**Basal-plane Drude plasma energy across crystals of two elements**

This entry looks for a basal-plane Drude plasma energy of 9.176 eV, to within 0.100 eV, among 11 crystals of two elements, calculating one candidate at a time with PBE in VASP. Structures were relaxed beforehand with PBEsol. From earlier runs, the Fermi velocity of each candidate is as follows.

| candidate | mean Fermi velocity (×10⁵ m/s) |
|---|---|
| NbB2 (P6/mmm) | 8.3 |
| PtRh (P-3m1) | 3.3 |
| RuMo (R-3m) | 5.7 |
| RhRu (R-3m) | 6.2 |
| IrRu (P-3m1) | 5.4 |
| NiRu (R-3m) | 3.8 |
| RhRu (P-3m1) | 4.6 |
| Ag2Au (R-3m) | 12.9 |
| VSi2 (I4/mmm) | 5.1 |
| InAg2 (R-3m) | 11.6 |
| VB2 (P6/mmm) | 5.0 |

Within crystals of two elements, earlier results mostly pair a higher Fermi velocity with a higher basal-plane Drude plasma energy. The selection follows this.

1. The search starts with NiRu, whose basal-plane Drude plasma energy comes out at 7.977 eV.
2. Too low. Next is RhRu (R-3m), which has a higher Fermi velocity (6.2 ×10⁵ m/s), giving 9.596 eV.
3. The two most recent results, joined by a straight line, point to a Fermi velocity of roughly 5.6 ×10⁵ m/s. RuMo, with 5.7 ×10⁵ m/s, is the nearest remaining candidate, and its calculation gave 9.290 eV.
4. Above target, so the next pick is IrRu, whose Fermi velocity, 5.4 ×10⁵ m/s, is lower. Result: 8.419 eV.

All four runs are done, and the search stops without a crystal that meets the target of 9.176 eV. By the rule we followed and the values in hand, the Fermi velocity should lie between 5.4 ×10⁵ m/s and 5.7 ×10⁵ m/s. Among the candidates not yet tried, none lies there. Best so far: RuMo, with 9.290 eV.